## Search for the biaxial strain in the (001) plane at which C (diamond) reaches a given in-plane stress

The search looks for the biaxial strain in the (001) plane that brings the in-plane stress of C (diamond) to 32.12 GPa within 3.00 GPa, using revPBE calculations in ABINIT 10.8.3. Calculations can be run at -3, -1.5, +1.5 and +3 % and at no other settings.

The search starts at -3 % with a result of -37.94 GPa. With the value too low, the search moves toward +1.5 % because more stretching needs more tensile stress. That run gives 15.99 GPa. The linear estimate from the last two runs is about +2.8 %. The next run uses the nearest available setting, +3 %, and gives 30.22 GPa. This is within the tolerance, so the search ends.

The table below lists all runs described above, in the order in which they were made.

```
strain (%)  in-plane stress (GPa)
-3                         -37.94
1.5                         15.99
3                           30.22
```